At which strain along [001] under uniaxial stress does the volume per atom of MgPbO2 (P4/nmm) come to 18.957 Å³, within 0.030 Å³? Calculations with LAK in VASP answer this. Runs are available only at the following settings: -1.6, -0.8, 0, +0.8 and +1.6 %.

The search starts at -1.6 %, which gives 18.665 Å³.

Going to -0.8 % is the natural next step, because the value is too low and stretching a crystal usually gives it more volume. The run at -0.8 % gives 18.805 Å³.

The last two runs, joined by a straight line, give an estimate of about +0.07 %. The next run therefore goes to 0 %, the nearest available setting, giving 18.952 Å³.

The result lies within the tolerance, and the search is finished.